Among 14 crystals of space group P2_1/c, the one with a shear modulus of 88 GPa, within 2 GPa, is sought. The shear modulus is calculated with MACE-MPA-0+D3(BJ) in MACE for one candidate at a time. Below, each candidate is listed with its volume per atom from earlier calculations.

| candidate | volume per atom (Å³) |
|---|---|
| CaBeO4 | 9.6 |
| ScTaPb2O6 | 13.5 |
| TeSeO6 | 11.2 |
| HfO2 | 11.6 |
| HfGeO4 | 10.9 |
| Y2MgZrO6 | 12.3 |
| NaTeHO4 | 13.8 |
| La2CdSnO6 | 14.3 |
| CaMgO4 | 11.3 |
| Sr2TaBiO6 | 14.8 |
| Y2ZrHgO6 | 14.7 |
| La2ScInO6 | 13.7 |
| Y2ZrZnO6 | 12.5 |
| ZrGeO4 | 11.2 |

Earlier results for crystals of space group P2_1/c show that those with a larger volume per atom mostly have a lower shear modulus. This is used to guide the choice of candidates.

The first candidate is Y2ZrZnO6, for which a shear modulus of 74 GPa is obtained. This result is below the target, so a crystal with a smaller volume per atom is taken next: HfO2, whose volume per atom is 11.6 Å³. It gives 90 GPa. This crystal is therefore accepted as the one looked for, and the search is concluded.